We ask at which biaxial strain in the (001) plane the mean nearest-neighbour distance of AlAgTe2 (I-42d) reaches 2.6832 Å, within 0.0005 Å. We answer this with PBE+D3(BJ) calculations in SIESTA 5.4.2. Calculations are available only at 0, +0.75, +1.5 and +2.25 %.

We begin with 0 %, which gives 2.6728 Å. The result to date is too low. The next step follows from the fact that stretching a crystal usually moves its atoms apart. Setting +1.5 % gives 2.6803 Å. A linear estimate places the target near +2.08 %. The closest available setting is +2.25 %. The run gives 2.6835 Å. This agrees with the target within the tolerance, and the search ends.

All runs are listed below in the order in which they were made.

| strain (%) | mean nearest-neighbour distance (Å) |
|---|---|
| 0 | 2.6728 |
| 1.5 | 2.6803 |
| 2.25 | 2.6835 |